The task is to find the biaxial strain in the (010) plane at which the density of MgSiO3 (P2_1/c) reaches 3.07 g/cm³, within 0.01 g/cm³, using rigid-ion Morse calculations in LAMMPS. Runs are possible at -1.6, -0.8, 0, +0.8 and +1.6 % only, so the answer has to be one of these settings.

Starting at 0 %, the calculation gives 3.11 g/cm³. So far the result is too high, and because stretching a crystal usually lowers its density, the search moves to +0.8 %. There the calculation gives 3.07 g/cm³. This is within the tolerance, and the search ends after two runs.